Out of 14 crystals that contain scandium, the goal is one with a density of 4.263 g/cm³, within 0.200 g/cm³. Candidates are calculated one after another with SevenNet-l3i5 in SevenNet 0.13.0.

The mean atomic mass of each candidate, known in advance, is listed here.

| candidate | mean atomic mass (u) |
|---|---|
| ScTaFe2 (Heusler) | 84 |
| Sc2Si2O7 (Fd-3m) | 23 |
| Sc2AlBN4 (Pm) | 23 |
| Sr2ScVO6 (I4/m) | 37 |
| ScGaO3 (R3c) | 33 |
| ScHf5 (P-62m) | 156 |
| Sc2HfSiO7 (Cm) | 37 |
| YScGaN3 (P3m1) | 41 |
| KScRu2O6 (I-42m) | 38 |
| ScZn4InO7 (P6_3/mmc) | 41 |
| LiScF4 (R-3m) | 21 |
| ScGaSiGeO7 (P1) | 30 |
| KScHf2O6 (Amm2) | 54 |
| Sc2SnPbO6 (P4/mmm) | 51 |

A rule of thumb from earlier work on crystals that contain scandium: where the mean atomic mass is higher, the density is mostly higher. This guides the choice here.

The first candidate is LiScF4, and its density comes out at 3.092 g/cm³. Too low. A higher mean atomic mass should help, so KScRu2O6 is next, with a mean atomic mass of 38 u, and it gives 5.418 g/cm³. A straight line through the last two results puts the target at a mean atomic mass of about 30 u. Of the remaining candidates, ScGaSiGeO7 comes nearest (30 u), and it gives 4.236 g/cm³. So this crystal is the one, found after three runs.